**Dependence of the transverse strain of SiC (zinc blende) on strain along [111] under uniaxial stress**

At which strain along [111] under uniaxial stress does SiC (zinc blende) reach a transverse strain of -0.16 %, within 0.03 %? This is determined by calculations with PBEsol in VASP 6.6.1. The permitted settings are -3, -1.5, +1.5 and +3 %. No other values can be requested.

The search starts at -1.5 %, which gives 0.16 %. +3 % is chosen next. The value so far is too high, and a crystal that is stretched in one direction usually shrinks across it. The run with +3 % gives -0.25 %. Fitting a straight line to the last two results puts the target near +2.0 %. The run at +1.5 %, the closest available setting, gives -0.14 %. The result matches -0.16 % within the tolerance. The search ends after three runs.